# SiSnC2 (P3m1): the biaxial strain in the (0001) plane for a given density

At which biaxial strain in the (0001) plane does the density of SiSnC2 (P3m1) reach 5.34 g/cm³, within 0.01 g/cm³? Calculations with PET-OMat-S in UPET answer this. Runs are possible only at -1.5, -1, -0.5 and 0 %.

At 0 %, the first calculation gives 5.29 g/cm³.

So far the value is too low. It is known that stretching a crystal usually lowers its density. This points to −0.5 % as the next setting. The result is 5.34 g/cm³.

This meets the target of 5.34 g/cm³. The search took two runs.